**Density of GaN (zinc blende) as a function of strain along [110] under uniaxial stress**

Question: at which strain along [110] under uniaxial stress does the density of GaN (zinc blende) reach 6.089 g/cm³, within 0.005 g/cm³? Calculations with HSE06 in VASP answer it. Runs can be made only at -1.6, -0.8, 0, +0.8 and +1.6 %. Settings in between cannot be run.

The search begins at 0 %, with a result of 6.115 g/cm³. Because stretching a crystal usually lowers its density and the current value is too high, the next setting to try is +1.6 %. This yields 6.067 g/cm³. A straight line through the last two runs reaches the target at about +0.87 %. The nearest available setting is +0.8 %. It gives 6.090 g/cm³. That meets the tolerance, and the search stops after three runs.